Biaxial strain in the (100) plane and the density of NiAuSn8 (C222): locating a target value

Exercise: at which biaxial strain in the (100) plane does the density of NiAuSn8 (C222) reach 8.66 g/cm³, within 0.03 g/cm³? We answer this with calculations using PBEsol in VASP. The runs can be done at -2.4, -1.2, 0, +1.2 and +2.4 %. No other settings are possible.

The first setting is +2.4 %. The value there is 8.24 g/cm³. The value so far is too low. We know that stretching a crystal usually lowers its density. So the next setting is +1.2 %, on the side this points to. It gives 8.38 g/cm³. A linear estimate from the last two runs gives about -1.2 %. The nearest available setting is -1.2 %. There we get 8.65 g/cm³. This meets the target of 8.66 g/cm³ within the tolerance. The search took three runs.